The aim is to establish the pressure for which the lattice parameter a of VMoSe2S2 (P-6m2) lies within 0.003 Å of 3.150 Å. To this end, runs at several settings were made with LDA in CP2K. The available settings are restricted to 0, 1.5, 3 and 4.5 GPa, and no intermediate values can be computed.

The initial run is made at 3 GPa. It gives 3.157 Å.

At this stage the result is too high. It is known that pressure usually shortens the lattice parameters, and the search therefore moves to 4.5 GPa, where the value is 3.144 Å. No available setting meets the tolerance. The results for 3 GPa and 4.5 GPa, which are neighbours, enclose the target of 3.150 Å, and linear interpolation between them places it at about 3.8 GPa. The nearest result is that of 4.5 GPa, namely 3.144 Å.